This search goes through 11 crystals that contain hafnium to find one with a density of states near the Fermi level of 0.132 states/eV per atom, within 0.020 states/eV per atom. The density of states near the Fermi level is calculated with AM05 in SIESTA, one candidate at a time. Before these calculations, the crystal structures had been relaxed with PBE. The mean atomic mass of each candidate is already known, as listed in the table below.

| candidate | structure | mean atomic mass (u) |
|---|---|---|
| Hf3B2 | P6_3/mmc | 111 |
| HfN | rock salt | 96 |
| HfRh3 | Cu3Au type | 122 |
| HfN | NiAs type | 96 |
| Hf4C3N | R-3m | 96 |
| Hf3Si2 | P6_3/mmc | 118 |
| BaHfH6 | R-3m | 40 |
| Hf2TaNbC4 | C2/m | 85 |
| HfPbH6 | R-3m | 49 |
| CaHfH6 | R-3m | 28 |
| SrHfH6 | R-3m | 34 |

Here a trend helps: among crystals that contain hafnium, a higher mean atomic mass mostly goes with a higher density of states near the Fermi level, according to earlier results. This guides which candidate to try next.

The first candidate is CaHfH6, and its density of states near the Fermi level comes out as 0.054 states/eV per atom. This is too low, so a crystal with a higher mean atomic mass is taken next: BaHfH6, with 40 u. It gives 0.084 states/eV per atom. From the last two results, a linear estimate points to a mean atomic mass of roughly 59 u. We try HfPbH6, whose mean atomic mass of 49 u is nearest, and obtain 0.140 states/eV per atom. This time HfPbH6 gives 0.140 states/eV per atom, which is within the tolerance. We can stop after three runs.